Search for a wanted formation energy among crystals that contain tantalum

Among 13 crystals that contain tantalum, the task is to find one with a formation energy of -0.504 eV/atom, within 0.030 eV/atom. The formation energy is calculated with PET-OMat-S in UPET, one candidate at a time.

Earlier calculations give the mean nearest-neighbour distance of each candidate, as listed below.

```
candidate     structure  mean nearest-neighbour distance (Å)
Ta3Mn3Al2           R3m                                2.580
TiTaNb2Co8          R3m                                2.489
Ta5NbB4            P4/m                                2.241
Ti2TaNiSi4           Pm                                2.418
Ta6CN2            P-31m                                2.169
TaGaSi           P3_212                                2.641
Ta3NbN2            P3m1                                2.186
TaCo2Cu            P3m1                                2.521
TiTaCo2Ru2         Imm2                                2.569
TaNb4N5            R-3m                                2.210
TiTa2C3            Cmcm                                2.197
TaV2        cubic Laves                                2.668
TaP           rock salt                                2.529
```

For crystals that contain tantalum, earlier results indicate that the formation energy is mostly higher where the mean nearest-neighbour distance is larger. The choice of candidates follows this trend. A first calculation for TiTaCo2Ru2 gives a formation energy of -0.194 eV/atom. That is too high. A candidate with a smaller mean nearest-neighbour distance is needed, so Ti2TaNiSi4 (2.418 Å) comes next and gives -0.487 eV/atom. That value is close enough to -0.504 eV/atom, so this crystal is the one sought, found after two runs.